One candidate at a time, PET-OMAD-S calculations in UPET give the density of 12 crystals that contain tungsten, until one reaches 9.0 g/cm³ within 0.4 g/cm³.

The mean atomic mass of each candidate is already known:

```
candidate	structure	mean atomic mass (u)
WMoO6	Imma	47
Mg2WMoH4O10	P1	27
WAs	wurtzite	129
ReW2TeO12	Pmmm	55
NbV2WGe8	Pmmm	80
WMo	P3m1	140
HfTiW2O8	Cmm2	60
CaWO4	I4_1/amd	48
NbIrW2O8	Cmmm	65
HfW2N3	P-3m1	98
WSe3	P2_1/c	105
Ti2TaAl2W3	C2	110
```

The choice is guided by earlier results for crystals that contain tungsten: where the mean atomic mass is higher, the density is mostly higher as well.

1. The density of Ti2TaAl2W3, the first candidate, comes out as 11.7 g/cm³.
2. The result is too high. Next is NbV2WGe8, whose mean atomic mass is lower (80 u), giving 8.9 g/cm³.

The result meets the target of 9.0 g/cm³ within tolerance, and the search ends with this crystal after two runs.